There are 10 candidates, all films with (001) faces that contain chlorine. The goal is an electron affinity of 3.4 eV, with a tolerance of 0.1 eV. Calculations use PBEsol in VASP 6.6.1, one crystal at a time.

Each candidate has a band gap from earlier calculations. These are listed below.

```
candidate        crystal structure                     film  band gap (eV)
Ba2Cl3F(001)                     –    9 Å, F at the surface           4.93
Hg2P3Cl(001)                  C2/c                    3.7 Å           1.90
Cs2AgAuCl4(001)                  –  11 Å, Au at the surface           1.53
GaCl2(001)                    Pnna                    9.5 Å           3.73
Na3Li2Cl5(001)                   –  14 Å, Li at the surface           4.86
CdCl2(001)                    Pnnm                    7.8 Å           2.93
InAuCl2(001)                     –   9 Å, Au at the surface           2.62
RbCl(001)                rock salt                   16.3 Å           4.80
CsTlCl2(001)                     –  14 Å, Tl at the surface           3.42
Cs2CuAgCl4(001)                  –  11 Å, Cu at the surface           1.57
```

The choice is guided by earlier results for films with (001) faces that contain chlorine. There, a larger band gap usually means a smaller electron affinity.

The first candidate is Cs2AgAuCl4(001). Its electron affinity comes out at 3.7 eV. That is too high. The next candidate has a larger band gap: Hg2P3Cl(001), at 1.90 eV. It gives 3.4 eV. This crystal meets the target of 3.4 eV. The search stops.